Which of 11 crystals that contain germanium has a volume per atom of 9.30 Å³, within 0.50 Å³? We calculate the volume per atom with LDA in the unnamed code, one candidate at a time. For every candidate the mean atomic mass is already known. The table gives it.

```
candidate      structure  mean atomic mass (u)
Si7Ge8Sn           F-43m                  56.0
Ti4Ge3C            P-43m                  52.7
SiGeO4              Cmmm                  27.5
Si2GeC            P6_3mc                  35.2
TaGe         zinc blende                 126.8
CaMg5GeSnO2         Amm2                  38.5
LiGePO5             Pnma                  23.8
GeSe           rock salt                  75.8
Si3Ge3Sn2C2          R3m                  56.4
Si4Ge2C               Cm                  38.5
WSiGe               Cmmm                  94.9
```

Earlier calculations on crystals that contain germanium reveal a trend: the crystals with a higher mean atomic mass mostly show a larger volume per atom as well. The search follows this trend. We take Si2GeC first and obtain a volume per atom of 14.72 Å³. We are above the target and move to LiGePO5, whose mean atomic mass of 23.8 u is lower. This gives 9.59 Å³. The crystal therefore satisfies the condition, and the search stops here.